The electron affinity of CuInS2 (I-42d) is to be brought to 4.06 eV, within 0.02 eV, by choosing the thickness of a film with (110) faces. The calculations use VASP with PBE. Calculations can be done at 3.9, 5.9, 7.9 and 9.9 Å and at no other setting.

The first value, obtained at 5.9 Å, is 4.29 eV.
This is too high, and one run does not show which way to go, so a second run is made at 9.9 Å. It gives 4.49 eV.
Moving the other way, since the last step led away from the target, the next run at 3.9 Å gives 4.05 eV.
The result lies close enough to 4.06 eV, so the search stops after three runs.